Aim: find the pressure at which Sb (Pm-3m) has a lattice parameter a of 3.098 Å, within 0.001 Å, using PBE in VASP. Runs are possible only at 0, 0.5, 1 and 1.5 GPa.

The first run, at 0 GPa, gives 3.106 Å. The current result is too high. This points to 0.5 GPa, because pressure usually shortens the lattice parameters, and the run at 0.5 GPa gives 3.098 Å. This meets the target of 3.098 Å within tolerance, and no further runs are needed.